## Searching among films that contain arsenic for a target electron affinity

Which of 13 films that contain arsenic has an electron affinity of 3.67 eV, within 0.03 eV? The electron affinity is calculated for one candidate at a time with PBE in the unnamed code. The band gap of each candidate is known from earlier calculations and is listed in the following table.

| candidate | crystal structure | film | band gap (eV) |
|---|---|---|---|
| Ga2AsN(11-20) | R3m | 3.6 Å | 1.9 |
| GaInAs2(11-20) | P3m1 | 6.3 Å | 0.9 |
| In6Sb3AsP2(10-10) | P31m | 6.7 Å | 0.8 |
| In3AsP2(11-20) | P3m1 | 6.4 Å | 0.7 |
| BAsO4(100) | I-4 | 4.6 Å | 2.8 |
| Ga3As2P(100) | Imm2 | 4.0 Å | 1.7 |
| GaIn3As4(11-20) | R3m | 6.5 Å | 0.5 |
| Ga6Sb2AsP3(100) | C2 | 18.4 Å | 0.7 |
| AlGaIn3As3N2(010) | Cm | 5.8 Å | 0.6 |
| In2AsP(110) | I-42d | 12.9 Å | 0.7 |
| GaAs(10-10) | wurtzite | 14.0 Å | 0.7 |
| Ga5As2P3(11-20) | R3m | 5.9 Å | 0.4 |
| GaInBAs3(11-20) | P3m1 | 3.9 Å | 1.5 |

For films that contain arsenic, earlier results indicate that the electron affinity is mostly smaller when the band gap is larger. The search makes use of this.

We start with GaIn3As4(11-20), which gives 4.43 eV. Because this is too high, the search moves to Ga2AsN(11-20), a crystal with a larger band gap of 1.9 eV. Its result is 3.51 eV. From the last two results, a linear estimate suggests a band gap of about 1.7 eV. We therefore calculate Ga3As2P(100), whose band gap of 1.7 eV is the closest left, and obtain 3.67 eV. This crystal matches the target of 3.67 eV within the tolerance and is the one that was looked for.